This section searches for the share of O replaced by Te that gives Li2O (antifluorite) a mean nearest-neighbour distance of 2.042 Å, within 0.040 Å, using PBE in GPAW. The workflow can run calculations only at 0, 25, 75 and 100 %.

We start at 100 % and obtain 2.826 Å. The first run used the setting at one end of the available range, and its result was too high. That leaves only the settings on one side, so the workflow moves on to 25 %, which gives 2.232 Å. Fitting a straight line to the last two runs places the target at about 1 %. We take 0 %, the nearest available setting, which yields 2.024 Å. Since this is close enough to 2.042 Å, within the tolerance, no further runs are needed. The search took three runs in total.